**Search over pressure for a prescribed density in FeNiP2Br2 (Pm)**

Target: a density of 5.635 g/cm³ (tolerance 0.030 g/cm³) for FeNiP2Br2 (Pm), adjusted through the pressure. Method: PET-MAD-S 1.6, UPET. The computed settings are restricted to 0, 3, 6 and 9 GPa.

At 0 GPa, the first calculation yields 5.392 g/cm³.

It is known that pressure raises the density. As the value so far is too low, the next run used 3 GPa and yielded 5.632 g/cm³.

With this result inside the tolerance, the search is complete. It required two runs.